For Cu4ICl3 (P-43m), the biaxial strain in the (111) plane is sought at which the volume per atom equals 21.09 Å³, within 0.03 Å³. Calculations with optB88-vdW, carried out in VASP, provide the answer. It should be understood that results can be obtained solely at -3, -2, -1 and 0 %.

The search begins at 0 %, where the value obtained is 21.64 Å³. The next run uses -2 % and gives 21.27 Å³. This setting was chosen because the value so far was too high, and stretching a crystal usually gives it more volume. On a linear estimate from the preceding two runs, the target should be met near -3.0 %. The next run is at -3 %, the nearest setting available, and gives 21.09 Å³. The deviation from the target is within the tolerance, and the search ends here.